There are 10 crystals of space group R3m that contain oxygen to choose from, and the aim is a band gap of 5.5 eV, within 0.1 eV. Each candidate's band gap is computed separately at the r2SCAN level in the unnamed plane-wave code. Previous calculations provide the mean nearest-neighbour distance for all of the candidates. These values are given below.

<table>
<tr><th>candidate</th><th>mean nearest-neighbour distance (Å)</th></tr>
<tr><td>InGaZnO4</td><td>1.9811</td></tr>
<tr><td>LiAgO</td><td>2.0850</td></tr>
<tr><td>AlSbO3</td><td>1.8897</td></tr>
<tr><td>Si3GeO8</td><td>1.6101</td></tr>
<tr><td>Ba3TaNbO8</td><td>2.0303</td></tr>
<tr><td>RbNbO3</td><td>2.0667</td></tr>
<tr><td>MgGa2O4</td><td>1.9306</td></tr>
<tr><td>ZrSnO3</td><td>2.0610</td></tr>
<tr><td>KNbO3</td><td>2.0648</td></tr>
<tr><td>NaNbO3</td><td>2.0114</td></tr>
</table>

In earlier results for crystals of space group R3m that contain oxygen, the mean nearest-neighbour distances and band gaps have mostly moved in opposite directions, a larger mean nearest-neighbour distance usually meaning a smaller band gap. The selection follows this pattern.

1. The calculation for MgGa2O4, the first candidate, yields 3.3 eV.
2. As the result falls short of the target, the next candidate should have a smaller mean nearest-neighbour distance. Si3GeO8, with 1.6101 Å, yields 5.5 eV.

The result agrees with the target of 5.5 eV to within the tolerance, so this crystal is the one required.